## Picking one of the crystals that contain sodium by its minimum direct gap

Among 8 crystals that contain sodium, I looked for one with a minimum direct gap of 3.059 eV to within 0.200 eV. The calculations were done with HSE06 in the unnamed plane-wave code, one candidate at a time. I should mention that the geometries were relaxed with PBEsol before these calculations were done. Here are the candidates with their mean atomic masses, which are known in advance:

| candidate | structure | mean atomic mass (u) |
|---|---|---|
| NaInTe2 | I4/mcm | 98.25 |
| NaAuO | Cmme | 78.65 |
| K2Na3F5 | I4/mmm | 24.22 |
| NaScZn4P4 | P2/m | 45.34 |
| NaScZn4As4 | P2/m | 62.92 |
| Na2TaNbO6 | P4/mmm | 41.58 |
| CsNa3S2 | C2/m | 44.33 |
| NaLaZr2O6 | P4/mmm | 44.03 |

In earlier results for crystals that contain sodium, the ones with a higher mean atomic mass were mostly the ones whose minimum direct gap was smaller, and that guided the order of the search. The first calculation, for K2Na3F5, gave 8.017 eV. The result lies above the target. The next candidate was NaAuO, with a higher mean atomic mass of 78.65 u, and it gave 3.129 eV. That matches the target of 3.059 eV within the tolerance, so this is the crystal I was looking for. It took two runs to find it.